# Searching films with (110) faces for a target work function

Task: among 13 films with (110) faces, find one whose work function is 3.952 eV, within 0.050 eV. Candidates are computed one after another. We use vdW-DF-cx in SIESTA 5.4.2.

The mean nearest-neighbour distance of every candidate is known from earlier calculations. It is shown below.

| candidate | crystal structure | film | mean nearest-neighbour distance (Å) |
|---|---|---|---|
| MnFePt2(110) | – | 8 Å, Mn at the surface | 2.65 |
| Si2Sn(110) | I4/mmm | 7.1 Å | 2.65 |
| MnNi(110) | CsCl type | 4.1 Å | 2.41 |
| HfRu(110) | CsCl type | 11.3 Å | 2.73 |
| GaBi(110) | zinc blende | 11.2 Å | 2.77 |
| YBi(110) | rock salt | 11.0 Å | 3.08 |
| Co3Ni(110) | P4/mmm | 6.9 Å | 2.39 |
| NiPt(110) | P4/mmm | 9.5 Å | 2.58 |
| V2MnCo(110) | P4/mmm | 6.1 Å | 2.39 |
| FePt(110) | – | 8 Å, Fe at the surface | 2.63 |
| FeNiPt2(110) | – | 8 Å, Ni at the surface | 2.54 |
| Al(110) | fcc | 14.2 Å | 2.83 |
| PtRu(110) | P4/mmm | 9.5 Å | 2.65 |

We limit the rule to films with (110) faces. For these, earlier results show that a larger mean nearest-neighbour distance mostly means a smaller work function. The next candidate is chosen accordingly.

1. The first calculation is for V2MnCo(110). It yields 4.402 eV.
2. This is too high. So a crystal with a larger mean nearest-neighbour distance comes next. That is FeNiPt2(110), with a mean nearest-neighbour distance of 2.54 Å. It gives 5.014 eV.
3. This result of FeNiPt2(110) runs against the guide. So the mean nearest-neighbour distance is not the only thing that counts. We go on with the search. Since the value is too high, the next candidate is Al(110), whose mean nearest-neighbour distance is larger (2.83 Å). Result: 3.906 eV.

The result meets 3.952 eV. So this crystal is the answer.